This search goes through 9 crystals of space group P4/mmm looking for a Debye temperature of 326 K (tolerance 10 K). Each candidate is calculated on its own, using PET-OMat-S in UPET 0.3.1. The table below gives the mean nearest-neighbour distance of each candidate, taken from earlier calculations.

```
candidate   mean nearest-neighbour distance (Å)
NaSrInHg                                   3.38
FeNi6Pt                                    2.50
NbAl3Mo4                                   2.65
TaCo6W                                     2.53
Fe2Pd5Pt                                   2.74
TaMoC2                                     2.21
HfNbRu4Si4                                 2.48
Al2RhRu                                    2.60
Ca2SnPCl3                                  2.82
```

Among crystals of space group P4/mmm, a larger mean nearest-neighbour distance mostly goes with a lower Debye temperature in earlier results. We use that to guide the choice.

1. Ca2SnPCl3 goes first and gives 277 K.
2. Below target. Next is Fe2Pd5Pt, with a smaller mean nearest-neighbour distance (2.74 Å). Result: 326 K.

This one fits 326 K within the tolerance, so the search ends here after two runs.